A search was made among 9 crystals that contain tantalum for an elastic constant C12 of 147.30 GPa, within 2.00 GPa, with each candidate calculated in turn using PBE in VASP. The following table records the formation energy of the candidates, taken from calculations made earlier.

```
candidate  structure  formation energy (eV/atom)
Ta3C2            R3m                      -0.559
KNaTaNbO6         R3                      -2.600
Li2TaNbO6       P4/m                      -2.574
Ta7Nb          Im-3m                       0.009
TaAs           P-62m                       0.073
TaMoSi2         R-3m                       0.111
Ta4C3N         Pm-3m                      -0.702
TaNb       CsCl type                       0.000
TaNbN           P3m1                      -0.833
```

In earlier results for crystals that contain tantalum, crystals whose formation energy was higher mostly also had a higher elastic constant C12. Candidates were chosen with this in mind.

Starting with KNaTaNbO6, the calculation gave 103.26 GPa.

To raise the result, a candidate with a higher formation energy was selected, namely TaNb (0.000 eV/atom). It gave 148.05 GPa.

The crystal was therefore the one sought, and the search concluded.